We are given 12 sodium vacancies and wish to find one whose defect formation energy lies within 0.1 eV of 0.8 eV. The defect formation energy is computed for a single candidate at a time, with r2SCAN in VASP 6.6.1. The following table lists the outward shift of the neighbours of the candidates, as found in earlier calculations.

| candidate | crystal structure | defect | mean outward shift of neighbours (Å) |
|---|---|---|---|
| NaYS2 | R-3m | Na vacancy, cell of 27 atoms | 0.048 |
| NaCu4S4 | P-3m1 | Na vacancy, cell of 35 atoms | -0.031 |
| NaSi2N3 | Cmc2_1 | Na vacancy, cell of 35 atoms | 0.075 |
| Na2MgPb | P6_3/mmc | Na vacancy, cell of 31 atoms | -0.160 |
| Na3Bi | Fm-3m | Na vacancy (next to 4 Bi and 4 Na), cell of 31 atoms | -0.488 |
| NaMgBO3 | C2/c | Na vacancy, cell of 35 atoms | 0.061 |
| Na4HgP2 | R-3m | Na vacancy (10-fold site), cell of 27 atoms | -0.101 |
| NaCuSe | P4/nmm | Na vacancy, cell of 23 atoms | -0.039 |
| NaPt3B | P6/mmm | Na vacancy (14-fold site), cell of 29 atoms | -0.051 |
| Na14Mn2O9 | P-3 | Na vacancy (site 1 of 3), cell of 24 atoms | 0.198 |
| Na3ClO | Pm-3m | Na vacancy, cell of 34 atoms | 0.045 |
| NaBiF6 | Fm-3m | Na vacancy, cell of 31 atoms | 0.007 |

Earlier results for sodium vacancies show that those with a larger outward shift of the neighbours mostly have a higher defect formation energy. We use this to guide the choice. The search opens with the Na vacancy in NaBiF6, which gives 8.4 eV. To bring the value down, we move to the Na vacancy in Na3Bi, whose outward shift of the neighbours of -0.488 Å is smaller. Its result is 0.1 eV. Too low, so a larger outward shift of the neighbours is wanted. We take the Na vacancy in Na2MgPb (-0.160 Å), which yields 0.8 eV. This is the crystal that meets the target of 0.8 eV, and we stop after three runs.